## Finding the biaxial strain in the (0001) plane that gives Ga2InP3 (P3m1) its target band gap

We want the biaxial strain in the (0001) plane at which the band gap of Ga2InP3 (P3m1) comes to 0.884 eV, give or take 0.005 eV, and we are finding it with PBEsol in SIESTA. Only 0, +0.5, +1 and +1.5 % are open to us as settings for the runs.

At 0 %, the starting point, the result is 0.957 eV. A value that is too high from the very end of the range narrows things down to one side. Our next run therefore used +1 %, and it returned 0.887 eV. With that inside the tolerance, we can stop. The search used two runs altogether.